### Tuning the density of RuOsAs4 (P2/m) by strain along [001] under uniaxial stress

The question here is which strain along [001] under uniaxial stress gives RuOsAs4 (P2/m) a density of 9.51 g/cm³, within 0.01 g/cm³, and we settled it with PET-MAD-S 1.6 calculations in UPET. Calculations are available only at -1.5, -0.75, 0, +0.75 and +1.5 %, so the answer is limited to these settings.

The search began at 0 %, where the value is 9.56 g/cm³. It is known that stretching a crystal usually lowers its density. As the value so far is too high, the search turned to +0.75 %, where the result was 9.51 g/cm³. This is within the tolerance, which ends the search after two runs.